The aim of this search is to find which of 13 crystals that contain magnesium has a bulk modulus of 72 GPa, within 4 GPa. The bulk modulus is calculated with PBEsol in GPAW for one candidate at a time.

The mean nearest-neighbour distance of each candidate, known from earlier calculations, is listed in the table below.

| candidate | mean nearest-neighbour distance (Å) |
|---|---|
| MgHf2B6 (R-3m) | 2.0256 |
| MgCdTe2 (P-4m2) | 2.7888 |
| MgH2 (rutile) | 1.9233 |
| KLiMgTe2 (I-4m2) | 2.9947 |
| Ca2MgTe3 (P-3m1) | 3.0564 |
| MgSe (zinc blende) | 2.5705 |
| MgCdTe2 (I-42d) | 2.7890 |
| Mg2CdCu (Heusler) | 2.8371 |
| K2Mg2SbP (P4mm) | 2.9766 |
| Mg3In (Cu3Au type) | 3.1409 |
| MgZnO2 (Pmn2_1) | 1.9706 |
| MgZn4S5 (I-4) | 2.3334 |
| Mg2Pb (antifluorite) | 2.9524 |

Among crystals that contain magnesium, earlier results show that those with a larger mean nearest-neighbour distance mostly have a lower bulk modulus. This trend guided the choice of candidates. The first calculation is made for MgSe and gives 48 GPa. The value falls short of the target, and the search therefore moves to a smaller mean nearest-neighbour distance. For MgZn4S5, with a mean nearest-neighbour distance of 2.3334 Å, the result is 74 GPa. The result agrees with the target of 72 GPa within the tolerance, and the search among the crystals ends here.